For Ru11Mo (R32), we looked for the strain along [1-100] under uniaxial stress at which the volume per atom was 13.49 Å³, give or take 0.01 Å³. We ran PET-OMAD-S in UPET at one setting after another. We could only run calculations at -1, -0.5, 0, +0.5 and +1 %, so we limited the search to these settings.

We began with a run at 0 %, which gave 13.46 Å³.

We were too low at this stage. Since stretching a crystal usually gives it more volume, we moved to +1 %, on the side that should correct this. That run gave 13.53 Å³.

From the last two points, a straight line gave about +0.43 % for the target. The nearest available setting was +0.5 %. It gave 13.50 Å³.

This met the target of 13.49 Å³ within the tolerance, so we stopped.